The task is to pick out, from 14 crystals of the CsCl type, a crystal whose lattice parameter a is 2.588 Å within 0.050 Å. Candidates are run one after another with r2SCAN in VASP 6.6.1. Each candidate's mean atomic mass, known beforehand, is listed below.

| candidate | mean atomic mass (u) |
|---|---|
| TaRu | 141.01 |
| AlCu | 45.26 |
| SnTe | 123.16 |
| NbRu | 96.99 |
| VSi | 39.51 |
| ZnAu | 131.18 |
| LiW | 95.39 |
| TbTl | 181.66 |
| CuO | 39.77 |
| SiC | 20.05 |
| ZnCu | 64.46 |
| HfRu | 139.78 |
| LiOs | 98.58 |
| CoSi | 43.51 |

In earlier results for crystals of the CsCl type, a larger lattice parameter a was mostly found together with a higher mean atomic mass. This steers the choice. Began with LiOs and got 2.874 Å. Result above target. Next candidate ZnCu, whose mean atomic mass of 64.46 u is lower. It gives 2.923 Å. The result for ZnCu runs counter to the rule and away from the target, which shows the mean atomic mass is not all that matters. The search goes on. Since the last result is too high, tried VSi (a lower mean atomic mass, 39.51 u) and got 2.955 Å. The result for VSi moved away from the target, against the rule of thumb, so mean atomic mass is not all that counts. Carrying on. Going to a lower mean atomic mass because the value is too high: SiC, mean atomic mass 20.05 u, result 2.621 Å. This crystal meets the target of 2.588 Å. Search ended after four runs.